The aim is to find, among 11 crystals that contain magnesium, one with an effective hole mass of 1.608 mₑ ± 0.050 mₑ. Candidates are calculated one by one with PBEsol in VASP.

The table below lists the band gap of each candidate from earlier calculations.

```
candidate	band gap (eV)
LiMgSb (P6_3mc)	0.962
Mg7Se3S4 (R3m)	2.619
MgF2 (fluorite)	6.274
Mg2SiGeN4 (P2_1)	3.416
Mg4Te2SeS (P3m1)	1.661
Mg2CdSe2S (Imm2)	1.964
Mg3ZnW4N8 (C2/m)	0.645
Mg4Te3Se (P3m1)	1.933
Ba2MgO3 (P-3m1)	2.025
Mg4Ta2S9 (P-3c1)	0.992
MgZnCd2TeS3 (Pm)	1.117
```

Earlier results for crystals that contain magnesium show that those with a larger band gap mostly have a larger effective hole mass. This guides the choice. First candidate: Mg4Te2SeS. Result: 0.500 mₑ. The value is below the target, so we pick a larger band gap. MgF2 has 6.274 eV and gives 1.957 mₑ. Too high. Next is Mg7Se3S4, whose band gap is smaller at 2.619 eV. The result is 0.749 mₑ. The result falls short of the target. We move to Mg2SiGeN4, with a larger band gap of 3.416 eV, and get 1.592 mₑ. With 1.592 mₑ, Mg2SiGeN4 meets the target of 1.608 mₑ. This took four runs.